The aim is to find, among 10 crystals of four elements, one with an effective hole mass of 1.556 mₑ, to within 0.050 mₑ. Candidates are calculated one after another with PBEsol, using CP2K 2026.2. From previous calculations, the band gaps of the candidates are:

```
candidate    structure  band gap (eV)
BaSnPCl            R3m           1.15
Sc3Al2InN6          Cm           0.65
Al2Ag2SeS3          C2           1.50
La2YAlO6           R-3           4.54
Al2Au2SeS3          C2           1.45
Cs2Tl2BrCl5       I4mm           0.52
ZrHfTi2O8          I-4           3.16
SrLi2Ta2O7      I4/mmm           2.15
ZnAlInO4           R3m           1.72
Cd2SiGeP4          I-4           1.19
```

To choose among the candidates, we use what earlier results show for crystals of four elements: a larger band gap mostly comes with a larger effective hole mass.

The first candidate is Cd2SiGeP4, with an effective hole mass of 0.220 mₑ. That is below the target, so the next candidate has a larger band gap: ZrHfTi2O8, at 3.16 eV. It gives 1.615 mₑ. The result is too high. We move to a crystal with a smaller band gap, SrLi2Ta2O7 (2.15 eV), which gives 1.456 mₑ. No crystal was found. Over three runs, the results narrowed the expected band gap to the range from 2.15 eV to 3.16 eV, and the rule used for the search points to the same range. None of the remaining candidates has a band gap there. ZrHfTi2O8 came closest, with 1.615 mₑ.